# Finding a crystal with a wanted effective hole mass among crystals that contain lead

The question is which of 9 crystals that contain lead reaches an effective hole mass of 0.335 mₑ, with a tolerance of 0.030 mₑ. TPSS calculations in VASP test one candidate at a time. Before these calculations, all structures had been relaxed with r2SCAN. From earlier calculations, the band gap of every candidate is already known.

```
candidate    structure  band gap (eV)
HfSnPb2O6         Pmm2            2.8
ZrAl2PbO6          R32            2.2
TiSnPb2O6         Pmm2            2.3
Si7PbC8             Pm            0.9
HfPbBi2O6         Pmm2            1.0
HfTiPb2O6         P4mm            2.5
Cd2SnPb2S5         R3m            0.6
Ti2SnPbO6       P4/mmm            1.2
Cd2SnPb2Se5        R3m            0.3
```

Among crystals that contain lead, a larger band gap mostly goes with a larger effective hole mass, according to earlier results. The choice of candidate follows this.

Calculated first, HfPbBi2O6 gives an effective hole mass of 1.139 mₑ.

Since the value is too high, Cd2SnPb2Se5 follows, with its smaller band gap of 0.3 eV. The result is 0.265 mₑ.

A linear estimate puts the target near a band gap of 0.4 eV, so Cd2SnPb2S5, the nearest remaining at 0.6 eV, comes next. The result is 0.353 mₑ.

This crystal is the one that was looked for, so the search ends here.